Search for the strain along [11-20] under uniaxial stress at which CdCN2 (R-3m) reaches a target volume per atom

Which strain along [11-20] under uniaxial stress gives CdCN2 (R-3m) a volume per atom of 13.802 Å³, within 0.010 Å³? This is determined with PET-OMat-S in UPET. Runs are possible only at the following settings: -1.5, -0.75, 0, +0.75 and +1.5 %.

First run at 0 %: 13.732 Å³.

The value so far is too low. Since stretching a crystal usually gives it more volume, the next run uses +1.5 %, which gives 13.822 Å³.

The target lies between the results at 0 % and +1.5 %, so +0.75 % is next. It gives 13.774 Å³.

Between the neighbouring settings +0.75 % and +1.5 % the result passes 13.802 Å³ without either coming within the tolerance. The nearest result is 13.822 Å³, for +1.5 %. A straight line between the two gives the target at about +1.19 %.